## Dependence of the density of Pd8SiGe3 (Pmm2) on the pressure and search for a target value

The pressure at which the density of Pd8SiGe3 (Pmm2) reaches 10.530 g/cm³, within 0.040 g/cm³, is determined from calculations with r2SCAN in VASP 6.6.1. Runs are possible at 0, 4, 8 and 16 GPa only, and no other settings were considered.

At 0 GPa, a value of 10.258 g/cm³ is obtained. It is known that pressure raises the density. With the value so far too low, 8 GPa was therefore calculated next, giving 10.728 g/cm³. A straight line through the last two results reaches the target at about 4.6 GPa. The nearest available setting, 4 GPa, gives 10.506 g/cm³. The target value, 10.530 g/cm³, is thus reached within the tolerance, and the search was stopped.

The calculations discussed in this section are collected below, listed in the order in which they were made.

| pressure (GPa) | density (g/cm³) |
|---|---|
| 0 | 10.258 |
| 8 | 10.728 |
| 4 | 10.506 |